Calculations with PET-MAD-S 1.6, performed in UPET for one candidate at a time, are used to find which of 12 crystals of space group F-43m has a volume per atom of 26.417 Å³ to within 0.500 Å³.

As a basis for the selection, the table lists the previously known mean atomic mass of each candidate.

| candidate | mean atomic mass (u) |
|---|---|
| Ag2Te | 114 |
| CaHg5 | 174 |
| Ta4GaTe4Se4 | 125 |
| TiAgPdSi | 73 |
| SrCaZrTiO6 | 36 |
| BaSrHfTiO6 | 55 |
| AlCu2Au | 88 |
| Cu2S | 53 |
| Mg2AlPd | 46 |
| KGaHg2 | 128 |
| Zn4TeO7 | 42 |
| NiCuAgSn | 87 |

Among crystals of space group F-43m, a higher mean atomic mass has in earlier results mostly gone with a larger volume per atom, and the selection is guided accordingly.

The first candidate is Ag2Te, with a calculated volume per atom of 24.044 Å³. This is too low, so a crystal with a higher mean atomic mass is taken next. The choice is KGaHg2, with a mean atomic mass of 128 u, and it gives 26.100 Å³. The search among the crystals is therefore complete, with this crystal meeting the target of 26.417 Å³.